Task: find the biaxial strain in the (0001) plane at which the minimum direct gap of Ga4TeSe3 (P3m1) reaches 0.51 eV, within 0.03 eV. Calculations use r2SCAN+rVV10 in the unnamed plane-wave code. Relaxation of the structures had been done separately with PBE+D3(BJ). The available settings are limited to 0, +0.8, +1.6 and +2.4 %, and no runs are possible in between.

The initial calculation is made at +0.8 % and returns 0.68 eV. Too high. With one point the trend is unknown, so +2.4 % is tried next, giving 0.33 eV. A straight line through the last two runs reaches the target at about +1.58 %. The nearest available setting, +1.6 %, gives 0.50 eV. This is within tolerance of the target, and the search ends.